The elastic constant C12 of crystals of space group R3m and the search for a target value

This section identifies which of 12 crystals of space group R3m has an elastic constant C12 of 81.6 GPa, within 2.0 GPa. We calculated candidates one by one with PET-OMAD-S+D3(BJ) in UPET. The candidates and their volume per atom, taken from earlier calculations, are given below.

```
candidate    volume per atom (Å³)
Sb2TeSeS                     25.4
Al7Sb2As5                    23.8
Al5AsP4                      20.4
Ga7Sb2As5                    23.5
Zn4CdS5                      19.7
In7Sb2As5                    29.0
BiSb3Te2Se4                  26.8
AsPTe2Se                     23.0
ScAsTe2Se                    24.2
Si7SnC8                      10.8
In5SbP4                      26.2
BiSbTeSe2                    27.2
```

Among crystals of space group R3m, a larger volume per atom mostly goes with a lower elastic constant C12, according to earlier results. This trend guided the search.

We began with ScAsTe2Se, which gives 29.6 GPa. The value is too low. The next candidate, Zn4CdS5, has a smaller volume per atom of 19.7 Å³ and gives 60.8 GPa. To raise the result, we chose Si7SnC8, whose volume per atom is smaller (10.8 Å³). This gives 105.1 GPa. The search ended without a match. From the results so far and the search rule, the wanted crystal should have a volume per atom between 10.8 Å³ and 19.7 Å³. None of the untried candidates lies in this range. The closest result was that of Zn4CdS5, with 60.8 GPa.